How the volume per atom of FeRhGe (P-62m) responds to share of Ge replaced by Si

This search looks for the share of Ge replaced by Si that brings the volume per atom of FeRhGe (P-62m) to 14.317 Å³. A deviation of up to 0.050 Å³ is accepted. All runs use SevenNet-l3i5 in SevenNet. Calculations could be carried out at 0, 33.3, 66.7 and 100 % and at no other settings.

We begin at 66.7 %. The result is 13.815 Å³. The target is higher than this. A second point at 100 % is taken to find the direction. It returns 13.575 Å³. The change made things worse. We therefore go to the other side, at 33.3 %. It gives 14.223 Å³. The result moved toward the target but fell short. We continue to 0 %. This gives 14.454 Å³. Between 0 % and 33.3 % there is no further setting to try. The target of 14.317 Å³ falls between their results, yet neither is close enough. Of the two, 33.3 % comes closest with 14.223 Å³. A straight line through both results crosses the target at roughly 20 %.